We want to find the biaxial strain in the (0001) plane that brings the band gap of TiSiC2 (R3m) to 2.04 eV, give or take 0.01 eV, using HSEsol in the unnamed plane-wave code. The crystal structures were relaxed beforehand with PBEsol. Runs can be done at -2, -1, 0, +1 and +2 %, but not at any setting in between or beyond.

Our starting point is -2 %, which gives 1.93 eV.

The first run used the setting at one end of the range, and its value came out too low. That leaves only settings on one side, so the next run uses 0 %. It gives 2.02 eV.

The last step went the right way but not far enough, so the next run is at +2 %, further on. It gives 2.08 eV.

A straight line through the last two runs reaches the target at about +0.7 %. The nearest available setting is +1 %, which gives 2.05 eV.

That falls close enough to 2.04 eV, and the search is done.